We're looking among 13 films that contain germanium for one with a work function of 4.776 eV, give or take 0.040 eV. Each candidate is calculated with PBEsol in VASP 6.6.1, one after the other. The table below lists the mean nearest-neighbour distance for every candidate, taken from earlier calculations.

```
candidate        crystal structure                     film  mean nearest-neighbour distance (Å)
NiPdGe(100)                 Pmn2_1                    3.9 Å                                2.411
NiGe(001)                     Pnma                   11.5 Å                                2.331
Ti2SiGe(010)                  C2/m                    7.3 Å                                2.613
Mn2FeGe(100)                  Ama2                    8.2 Å                                2.423
ZrGeTe(100)                 P4/nmm                    3.9 Å                                2.701
W3Si4Ge2(001)                    –  12 Å, Ge at the surface                                2.594
NiRuSiGe(010)               Pmn2_1                   16.5 Å                                2.353
Pd6Si2Ge(10-10)              P-62m                   17.0 Å                                2.427
MgMnGe(001)                 P4/nmm                   12.9 Å                                2.556
TiGeSb(100)                 P4/nmm                    3.7 Å                                2.618
LaAuGe(11-20)               P6_3mc                    4.5 Å                                2.754
FeGe2(101)                  I4/mcm                    3.7 Å                                2.391
Au2Ge3Sn(311)                    –   8 Å, Sn at the surface                                2.613
```

The choice is guided by earlier results for films that contain germanium, in which a larger mean nearest-neighbour distance mostly came with a smaller work function.

So we try ZrGeTe(100) first, and the work function is 4.474 eV. The result is below the target, so we pick a crystal with a smaller mean nearest-neighbour distance, namely W3Si4Ge2(001) at 2.594 Å, and get 4.498 eV. Too low. We go to a smaller mean nearest-neighbour distance and take Pd6Si2Ge(10-10), whose mean nearest-neighbour distance is 2.427 Å. That gives 4.787 eV. That meets the target: Pd6Si2Ge(10-10) gives 4.787 eV, after three runs in total.